### Minimum direct gap of NaBH4O4 (P2_1/c) as a function of pressure

This section determines, by PBE+D3(BJ) calculations in VASP 6.6.1, the pressure for which the minimum direct gap of NaBH4O4 (P2_1/c) is 5.251 eV, within 0.010 eV. Results may be obtained at 0, 0.5, 1 and 2 GPa, but not at intermediate or other settings.

The first run, at 2 GPa, gives 5.348 eV. At the limit of the range the value obtained was higher than required. The search therefore moves inward to 0.5 GPa, for which the calculation gives 5.193 eV. A linear estimate from the last two runs places the target near 1.06 GPa. The closest available setting is 1 GPa, which gives 5.249 eV. This satisfies the tolerance. In total the search comprised three runs.